**Mg2ZnO3 (Immm): the thickness of a film with (001) faces that gives the wanted band gap**

For Mg2ZnO3 (Immm), the thickness of a film with (001) faces giving a band gap of 1.43 eV (within 0.02 eV) is determined by a series of PBE runs in the unnamed plane-wave code. Calculations are available for 4.5, 9.1, 13.6 and 18.2 Å only.

A first run at 18.2 Å gives 1.49 eV. Since the value at the extreme setting was already too high, the search is limited to the settings on one side. 13.6 Å is tried next and gives 1.44 eV. The target is thus met within the tolerance after two runs.